### Biaxial strain in the (111) plane as a means of setting the mean nearest-neighbour distance of Cu2AgSn (Heusler)

The question addressed here is what biaxial strain in the (111) plane gives Cu2AgSn (Heusler) a mean nearest-neighbour distance of 2.7039 Å, allowing a deviation of 0.0040 Å. It is answered by calculations with PBE in VASP. Runs can be carried out at 0, +1.5, +3 and +4.5 % and at no other settings.

A first calculation at +1.5 % gives a value of 2.7323 Å. The value is too high. To establish which way to move, a further run is made at 0 %, with the result 2.7639 Å. Fitting a straight line to the two most recent points suggests about +2.8 %. The closest setting that can be used is +3 %, where the result is 2.7064 Å. The tolerance is satisfied with this run, which concludes the search after three runs.